What biaxial strain in the (0001) plane gives GaAlN2 (P3m1) a minimum direct gap of 2.663 eV, within 0.008 eV? PBEsol+D3(BJ) calculations in GPAW provide the answer. All structures had first been relaxed, using PBE. Calculations are available only at -2, -1, 0, +1 and +2 %.

The first run, at 0 %, gives 2.603 eV. The result lies below the target, and one run cannot tell which way to move. Trying -1 % gives 2.640 eV. A linear estimate from the last two runs puts the target near -1.6 %. The closest available setting is -2 %, which gives 2.660 eV. The result is within the tolerance, and no further run is needed.

All runs described above are collected here in order.

```
strain (%)	minimum direct gap (eV)
0	2.603
-1	2.640
-2	2.660
```